Among 13 crystals that contain yttrium, we look for a mean nearest-neighbour distance of 3.174 Å, within 0.050 Å, and run BLYP in SIESTA on one candidate at a time.

Each candidate comes with a known mean atomic mass, listed below.

<table>
<tr><th>candidate</th><th>structure</th><th>mean atomic mass (u)</th></tr>
<tr><td>YCu</td><td>CsCl type</td><td>76.23</td></tr>
<tr><td>YSc2N3</td><td>P4/mmm</td><td>36.81</td></tr>
<tr><td>YAlGa2N4</td><td>Cmm2</td><td>38.92</td></tr>
<tr><td>Ba2YNbO6</td><td>Fm-3m</td><td>55.25</td></tr>
<tr><td>YF3</td><td>ReO3 type</td><td>36.48</td></tr>
<tr><td>YSc2As3</td><td>P4/mmm</td><td>67.26</td></tr>
<tr><td>Y2ZnPt</td><td>P4/mmm</td><td>109.57</td></tr>
<tr><td>YMg</td><td>CsCl type</td><td>56.61</td></tr>
<tr><td>YAu</td><td>CsCl type</td><td>142.94</td></tr>
<tr><td>Y2C3N6</td><td>C2/m</td><td>27.08</td></tr>
<tr><td>YAl2Ga4InN8</td><td>Cm</td><td>40.54</td></tr>
<tr><td>YTaO4</td><td>P2/c</td><td>55.64</td></tr>
<tr><td>YMg2</td><td>P6/mmm</td><td>45.84</td></tr>
</table>

Earlier results for crystals that contain yttrium show that those with a higher mean atomic mass mostly have a larger mean nearest-neighbour distance. This guides the choice of candidates.

1. The search starts with YF3 and yields 2.202 Å.
2. The result falls short of the target. We therefore pick YCu, whose mean atomic mass is higher at 76.23 u, and obtain 3.024 Å.
3. Since the value lies below the target, we choose a higher mean atomic mass and calculate Y2ZnPt (109.57 u), which gives 3.070 Å.
4. Too low. The next candidate, YAu, has a higher mean atomic mass (142.94 u) and yields 3.135 Å.

The search therefore ends with this crystal after four runs.